The aim of this series of runs is to find the biaxial strain in the (001) plane at which the maximum zone-centre phonon frequency without LO shift of ZrNbCN (P4/mmm) reaches 597 cm⁻¹, within 2 cm⁻¹. Each run is a PET-OMat-S calculation in UPET 0.3.1. The settings available for runs are 0, +1.2, +2.4 and +3.6 %, and each run uses exactly one of them.

Starting at 0 %, the value obtained is 551 cm⁻¹. The search began at one end of the settings, where the result turned out too low. Only one direction was left open after that, and the following run, at +2.4 %, gave 583 cm⁻¹. According to a linear estimate based on the last two runs, the target is reached at about +3.5 %. The nearest available setting is +3.6 %, where the result is 596 cm⁻¹. This meets the target of 597 cm⁻¹ within the tolerance, and the search stopped after three runs in total.

The runs described above are summarised in the table that follows, listed in the order in which they were run.

| strain (%) | max. phonon at Γ, no LO shift (cm⁻¹) |
|---|---|
| 0 | 551 |
| 2.4 | 583 |
| 3.6 | 596 |